**Finding the strain along [110] under uniaxial stress that gives TiSnPb2O6 (Fm-3m) a chosen density**

The question here is at which strain along [110] under uniaxial stress the density of TiSnPb2O6 (Fm-3m) reaches 8.744 g/cm³, within 0.005 g/cm³. We answer it with PET-MAD-S 1.6 calculations in UPET 0.3.1. The list of possible settings is short: -1, 0, +1 and +2 %. Nothing outside that list can be run.

First we try +1 %. The result is 8.710 g/cm³. The result is too low. It helps to recall that stretching a crystal usually lowers its density. Following that, we try -1 %, which gives 8.762 g/cm³. A straight line through the last two runs reaches the target at about -0.3 %. The nearest setting we can use is 0 %, and it gives 8.741 g/cm³. We can stop here. The run at 0 % gives 8.741 g/cm³, close enough to 8.744 g/cm³, and the search took three runs.